Finding a target band gap among crystals of space group C2 that contain oxygen

The task is to find, among 15 crystals of space group C2 that contain oxygen, a crystal whose band gap is 5.22 eV within 0.20 eV. I run HSEsol in VASP for one candidate after another. All calculations start from structures relaxed with another method, PBE. I list the known mean atomic mass for each candidate here.

```
candidate   mean atomic mass (u)
TiSiO4                        23
LuYSi2O7                      39
Au2BiAsO8                     67
Na2TaNbO6                     42
MnZnSb2O7                     43
NaLiTaNbO6                    40
Al3As2PO12                    25
Au2SbAsO8                     60
Au2AsPO8                      52
GeCO4                         25
LuScSi2O7                     35
SiGeO4                        27
SiGe2PbO8                     42
TiGe2O6                       32
ZrSiO4                        31
```

In earlier results for crystals of space group C2 that contain oxygen, the mean atomic mass and the band gap mostly move in opposite directions: a higher mean atomic mass usually means a smaller band gap. I let this guide the search.

I begin the search with TiGe2O6 and obtain 5.76 eV. This is too high, so I take a crystal with a higher mean atomic mass next: LuYSi2O7, whose mean atomic mass is 39 u. It gives 6.33 eV. The rule of thumb fails for LuYSi2O7, whose result moved away from the target. Clearly mean atomic mass does not decide everything. I continue. Since the value is too high, I move to Au2AsPO8, whose mean atomic mass is higher at 52 u. The result is 3.29 eV. From a linear estimate through the last two results, I expect the target near a mean atomic mass of 44 u. The closest remaining candidate is MnZnSb2O7, at 43 u. It yields 1.57 eV. Against the rule of thumb, MnZnSb2O7 takes me further from the target. The mean atomic mass alone does not decide the result, and I go on. I need a higher value, so I go to a crystal with a lower mean atomic mass. For Na2TaNbO6, with 42 u, I get 5.36 eV. That fits 5.22 eV within the tolerance, and the search ends after five runs.